The task is to identify which of 11 crystals that contain indium reaches an effective electron mass of 0.17 mₑ within 0.01 mₑ. Calculations with TASK in VASP treat one candidate at a time. Structural relaxation preceded these calculations and was performed with r2SCAN. Earlier calculations give the minimum direct gap of each candidate, listed in the following table.

| candidate | structure | minimum direct gap (eV) |
|---|---|---|
| InPO4 | I4_1/amd | 5.1 |
| In6AsN5 | P31m | 0.3 |
| Al2InAsP2 | Cm | 2.6 |
| Ga2InSb3 | Imm2 | 0.5 |
| In2Se2S | Imm2 | 2.0 |
| AlIn2AsP2 | P3m1 | 2.2 |
| ScIn5N6 | P-4m2 | 0.9 |
| AlIn5As3P3 | P3m1 | 1.4 |
| GaIn2SbAs2 | I-4m2 | 0.3 |
| AlGa4In3N8 | Pm | 1.7 |
| Al2InBiP2 | Cm | 1.6 |

Among crystals that contain indium, a larger minimum direct gap mostly goes with a larger effective electron mass, according to earlier results. The search makes use of this.

1. Starting with AlIn5As3P3, the effective electron mass is found to be 0.10 mₑ.
2. Too low a value calls for a larger minimum direct gap, so In2Se2S (2.0 eV) follows. It gives 0.24 mₑ.
3. From a linear estimate, the target corresponds to a minimum direct gap of about 1.7 eV. The search continues with AlGa4In3N8, whose minimum direct gap of 1.7 eV is nearest, and obtains 0.17 mₑ.

This crystal matches the target 0.17 mₑ, so the search stops here after three runs.